Calculations with PBE in VASP are used to find the pressure that brings the volume per atom of Al5In2BN8 (P3m1) to 11.11 Å³, within 0.02 Å³. Calculations are available only at the following settings: 0, 1.5, 3 and 4.5 GPa.

The run at 0 GPa comes first and gives 11.35 Å³.

The value so far is too high. Since pressure lowers the volume per atom, the next run uses 1.5 GPa, which gives 11.25 Å³.

Drawing a straight line through the last two results puts the target near 3.6 GPa. At 3 GPa, the nearest setting, the value is 11.16 Å³.

A straight line through the two latest runs gives about 3.8 GPa. Rounded to the nearest setting, 4.5 GPa, the run yields 11.07 Å³.

The search ends without a setting that meets the target. The settings 3 GPa and 4.5 GPa are adjacent, and their results enclose 11.11 Å³, yet both lie outside the tolerance. Of the two, 4.5 GPa comes closest with 11.07 Å³. Interpolating linearly gives about 3.8 GPa.